Using LDA in CP2K, we calculate the band gap of 9 crystals that contain sulfur one at a time until we find one that reaches 1.532 eV within 0.050 eV. The crystal structures used here had been relaxed beforehand with r2SCAN.

To steer the search we use the mean atomic mass, which is already known for every candidate, as shown in the table below.

```
candidate   structure  mean atomic mass (u)
Cd5Se4S          Immm                 91.00
MnZnS2           P3m1                 46.11
Cd6TeS5            C2                 80.20
TiSn3S8          R-3m                 55.04
Cd6Te5S         P-4m2                112.04
YCuS2            Pnma                 54.14
AlCuS2          I-42d                 38.66
MgZn4S5          Imm2                 44.61
Zn2Cd2HgS5        R3m                 71.65
```

Since earlier results for crystals that contain sulfur mostly pair a higher mean atomic mass with a smaller band gap, we can use the mean atomic mass to steer the search among these candidates.

1. The first candidate is MgZn4S5, and the calculation gives a band gap of 2.015 eV.
2. Since the result is too high, TiSn3S8 comes next. Its mean atomic mass of 55.04 u is higher. The calculation gives 0.364 eV.
3. The straight line through the two most recent results reaches the target at a mean atomic mass of about 47.66 u. Choosing the nearest remaining crystal, MnZnS2 with 46.11 u, we find 0.516 eV.

At this point the search can go no further. The rule we have followed, together with what the calculations have shown, puts the mean atomic mass of the wanted crystal somewhere between 44.61 u and 46.11 u, yet none of the remaining candidates lies there. Of everything computed in the three runs, the value for MgZn4S5 came closest, at 2.015 eV.